PBEsol calculations in SIESTA are used to find the biaxial strain in the (10-10) plane that gives TaN (P-62m) an in-plane stress of −11.0 GPa. A result within 1.0 GPa counts as a match. The settings that can be computed are -1.5, -0.75, +0.75 and +1.5 %.

At +1.5 %, the first result is 9.6 GPa. A value that is too high calls for a change of setting. It is known that more stretching needs more tensile stress. This points to −0.75 %. With −0.75 %, the value is −5.1 GPa. By a straight line through the last two results, the target lies at about −1.65 %. −1.5 % is the nearest setting that can be used. It gives −10.5 GPa. This lies close enough to the target of −11.0 GPa. The search stops after three runs.